The aim here is to find the biaxial strain in the (001) plane at which ZrHfCr2N4 (Cmmm) has a volume per atom of 10.19 Å³, to within 0.04 Å³, using PBE in VASP. Runs can be carried out at -4.5, -3, -1.5 and 0 % but not in between or beyond these settings.

A first calculation at 0 % yields 10.76 Å³.

It is well established that stretching a crystal usually gives it more volume. With the current value too high, the sensible next choice is −1.5 %, and it yields 10.53 Å³.

Going the right way, but not yet far enough, we take the next run at −3 % and obtain 10.31 Å³.

A straight line through the last two runs reaches the target at about −3.8 %. The nearest available setting is −4.5 %, which gives 10.09 Å³.

The search ends without a setting that meets the tolerance. The target of 10.19 Å³ lies between the results for −4.5 % and −3 %, two neighbouring settings, but neither is close enough. The nearer of the two is −4.5 %, with 10.09 Å³, and a straight line between the two results reaches the target at about −3.8 %.